**Uniaxial stress of NaNO3 (R-3c) as a function of strain along [11-20] under uniaxial stress**

The question is which strain along [11-20] under uniaxial stress brings the uniaxial stress of NaNO3 (R-3c) to 0.374 GPa, within 0.040 GPa. It is answered with PBEsol in VASP. Values are available at -1, -0.5, +0.5 and +1 %. Other settings have no entries.

First run: at -1 %, -0.395 GPa. Because more stretching needs more tensile stress, a value that is too low calls for a move to -0.5 %. The run with -0.5 % gives -0.197 GPa. A linear estimate from the last two runs gives about +0.94 %. We run at the nearest setting, +1 %, and get 0.395 GPa. The target is met within the tolerance. The search ends after three runs.